# Target volume per atom for BPO4 (I-4): search over pressure

This search targets a volume per atom of 9.1 Å³, within 0.1 Å³, for BPO4 (I-4), varying the pressure. All runs use PBEsol in SIESTA 5.4.2. Runs can be performed at 0, 4, 8 and 16 GPa, and at no other setting.

Run 1 is made at 0 GPa and gives 10.2 Å³.

It is known that pressure lowers the volume per atom. As the value was too high, the search moved to 8 GPa, and the result was 9.1 Å³. The deviation from the target is within the tolerance. The search therefore ends.